For Na2CO3 (P6_3/mmc), the biaxial strain in the (0001) plane was sought at which the volume per atom equals 12.50 Å³ to within 0.03 Å³, using UPET with PET-OMAD-S. Of all conceivable settings, runs are possible only at 0, +1.5, +3 and +4.5 %.

An initial calculation at 0 % resulted in 12.32 Å³. As the result is too low and stretching a crystal usually gives it more volume, the search was moved accordingly. With +1.5 %, 12.49 Å³ was obtained. With this result inside the tolerance, the search was concluded after two runs.